Among 13 crystals that contain gallium, one with a formation energy of -1.905 eV/atom to within 0.070 eV/atom was sought. Candidates were calculated one at a time with PBEsol in VASP. From earlier calculations, the volume per atom is already known for every candidate. These values are collected below.

| candidate | structure | volume per atom (Å³) |
|---|---|---|
| YSc2Ga2N5 | I4mm | 11.4 |
| Ga2In2Sb3As | Amm2 | 30.0 |
| MgGa4CdO8 | R3m | 10.9 |
| Al6GaBP8 | P1 | 19.1 |
| AlGaIn2Sb3As | Pmm2 | 30.1 |
| Ga2In2Sb3As | Cm | 29.9 |
| AlGa3Hg2Se4 | Cm | 26.5 |
| Y2AlGaN4 | P2/m | 11.5 |
| Ga3In5 | Pmmm | 22.7 |
| Mg2GaAgSe2S2 | Pmn2_1 | 23.4 |
| GaIn3O6 | Pm | 12.5 |
| Al5GaAs2N4 | P31m | 14.0 |
| La2TiGaO6 | P4/mmm | 11.8 |

Earlier results for crystals that contain gallium show that those with a larger volume per atom mostly have a higher formation energy. This trend guided the choice of candidates.

The first candidate is Ga2In2Sb3As (Cm), with a calculated formation energy of -0.117 eV/atom.

Too high. A crystal with a smaller volume per atom is chosen, Al5GaAs2N4 (14.0 Å³), and gives -0.715 eV/atom.

The value lies above the target. The search therefore moves to MgGa4CdO8, whose volume per atom of 10.9 Å³ is smaller, and obtains -1.949 eV/atom.

Hence this crystal is the one being looked for, and no further candidates need to be examined.